**Finding a crystal with a given ionisation energy among films with (010) faces that contain nitrogen**

The search covers 10 films with (010) faces that contain nitrogen. Sought: an ionisation energy of 4.0 eV within 0.1 eV, calculated with PBEsol in VASP, one candidate per run. Structures: relaxed with PBE before these calculations. Earlier calculations give the following band gap for the candidates.

| candidate | crystal structure | film | band gap (eV) |
|---|---|---|---|
| YSc2N3(010) | Immm | 4.7 Å | 0.447 |
| Si2N2O(010) | Cmc2_1 | 5.5 Å | 2.510 |
| Sc3AlN4(010) | C2/m | 7.8 Å | 0.610 |
| ZnGeN2(010) | Pna2_1 | 16.2 Å | 1.502 |
| Sc3Al2N5(010) | Immm | 8.9 Å | 0.641 |
| GeSnN2(010) | Ima2 | 3.9 Å | 0.891 |
| Ge2N2O(010) | Cmc2_1 | 11.7 Å | 1.612 |
| YIn2N3(010) | Immm | 9.7 Å | 0.324 |
| Ge2SnN4(010) | P2_1/m | 6.4 Å | 0.568 |
| YSc2AlN4(010) | C2/m | 8.0 Å | 0.929 |

For films with (010) faces that contain nitrogen, band gap and ionisation energy have mostly risen together in earlier results: a larger band gap, a higher ionisation energy. Candidates are picked accordingly.

Run 1: GeSnN2(010). Result 5.0 eV. A smaller band gap should lower the result. Candidate YSc2N3(010) (0.447 eV) gives 3.2 eV. Straight-line estimate: band gap 0.644 eV. Next: Sc3Al2N5(010), at 0.641 eV. Result 4.0 eV. That matches the target within tolerance. The search ends with this crystal.